The search covers 13 crystals of space group Immm. Goal: a transverse speed of sound of 1.82 km/s, within 0.20 km/s. Each candidate is run separately with PBEsol in Quantum ESPRESSO. Known from earlier calculations, the mean nearest-neighbour distance values of the candidates are as follows.

```
candidate  mean nearest-neighbour distance (Å)
Sc2AlN3                                 2.1254
Cd2HgF6                                 2.3413
Hf2TeN2                                 2.2930
YSc2N3                                  2.2536
Al2GaN3                                 2.0299
Ca5Se4S                                 2.8909
InTe                                    2.9114
Y2InN3                                  2.3839
Hf2TiC3                                 2.2352
FeW2B2                                  2.0954
Si3GeO8                                 1.7792
Li2AgCl3                                2.5425
VNi2                                    2.4874
```

Among crystals of space group Immm, those with a larger mean nearest-neighbour distance mostly have a lower transverse speed of sound, according to earlier results. The choice follows that.

1. The first candidate is Sc2AlN3. Its transverse speed of sound comes out as 6.11 km/s.
2. To bring the value down, the next candidate has a larger mean nearest-neighbour distance: InTe (2.9114 Å). It returns 1.93 km/s.

Done in two runs: this crystal is the one that was looked for.